Target mean nearest-neighbour distance: a search among crystals that contain aluminium

We are looking among 11 crystals that contain aluminium for one with a mean nearest-neighbour distance of 2.8214 Å, give or take 0.0300 Å. Candidates are calculated one by one with PBE in VASP 6.6.1. For reference, the known values of mean atomic mass are:

```
candidate,mean atomic mass (u)
AlIn4BAs5P (Cm),75
AlSn (R-3m),73
AlB4As5 (R3m),44
AlAuSe2 (P6_3/mmc),95
AlFeNi6 (P4/mmm),54
AlGa2In2As5 (R3m),77
AlFe2Co3 (P-3m1),53
Al8P3N5 (P3m1),24
AlInTl4Sb6 (Cm),141
NbAl (P4/mmm),60
Al8GaInP10 (Cm),36
```

The choice is guided by earlier results for crystals that contain aluminium, where a higher mean atomic mass usually came with a larger mean nearest-neighbour distance.

We start with AlGa2In2As5. Its mean nearest-neighbour distance is 2.5336 Å. The result is below target, so a higher mean atomic mass is called for. AlAuSe2 has 95 u and comes out at 2.4691 Å. The result for AlAuSe2 moved away from the target, against the rule of thumb, so mean atomic mass is clearly not the whole story. We carry on. Since the value is too low, we try AlInTl4Sb6, which has a higher mean atomic mass of 141 u. Result: 2.8417 Å. This crystal fits the requirement, which wraps up the search after three runs.